Screening crystals that contain cobalt for a chosen density

Goal: among 9 crystals that contain cobalt, find one whose density is 8.13 g/cm³ within 0.30 g/cm³. Calculations use PBE in the unnamed plane-wave code, one crystal at a time. We already have the mean atomic mass for each crystal, listed below.

| candidate | mean atomic mass (u) |
|---|---|
| BeCoF4 (P4/mmm) | 24.0 |
| Co2Ru3 (P-6m2) | 84.2 |
| Al4Co (I4/mmm) | 33.4 |
| CoW2 (P6_3/mmc) | 142.2 |
| Co3NiSi8 (P4/mmm) | 38.3 |
| FeCo (CsCl type) | 57.4 |
| AlCo (P4/mmm) | 43.0 |
| AlCo (rock salt) | 43.0 |
| CoBiC (P4/nmm) | 93.3 |

Among crystals that contain cobalt, mean atomic mass and density mostly rise together: a higher mean atomic mass tends to mean a higher density. This guides our choice.

We start with Co2Ru3, which gives 10.98 g/cm³. The value is above the target. We move to a lower mean atomic mass and try FeCo (57.4 u), which gives 8.28 g/cm³. That is the crystal we were after. The search ends.